**Selecting one of the crystals of space group P4/mmm by its shear modulus**

Among 10 crystals of space group P4/mmm, we look for one with a shear modulus of 62 GPa within 6 GPa. The shear modulus is calculated for one candidate at a time with r2SCAN in the unnamed code. Previous calculations give the mean nearest-neighbour distance of all candidates. They are shown in the following table.

```
candidate	mean nearest-neighbour distance (Å)
FeNiPd2	2.64
CaMgTi2P4	2.60
AgAu	2.88
Sr3MgO4	2.31
TaWSi2Ge2	2.64
Hf2AlCu	2.84
HfTiN2	2.20
YCd4PO4	2.32
ScAl2InN4	2.15
ScAl2GaN4	2.04
```

Earlier results for crystals of space group P4/mmm show that those with a larger mean nearest-neighbour distance mostly have a lower shear modulus. This guides the choice among the candidates.

Starting with ScAl2InN4, the result is 159 GPa. This result is too high, so the next candidate should have a larger mean nearest-neighbour distance. It is CaMgTi2P4, with a mean nearest-neighbour distance of 2.60 Å, and gives 57 GPa. This value is within the tolerance. The search ends with this crystal, after two runs.